Here's a search for the biaxial strain in the (0001) plane at which MoTeSe (R3m) has a mean nearest-neighbour distance of 2.6030 Å (tolerance 0.0010 Å). All runs are PET-OMat-S+D3(BJ), done in UPET 0.3.1. Only -1, 0, +1 and +2 % are available as settings for the runs, so intermediate values can't be checked directly.

Starting at 0 %, the result is 2.5957 Å. The value so far is too low. Since stretching a crystal usually moves its atoms apart, the next setting to try is +2 %, which gave 2.6101 Å. From the last two runs, a linear estimate gives about +1.0 %. The next run is at +1 %, the closest setting available, and it gives 2.6027 Å. This one is inside the tolerance, which ends the search.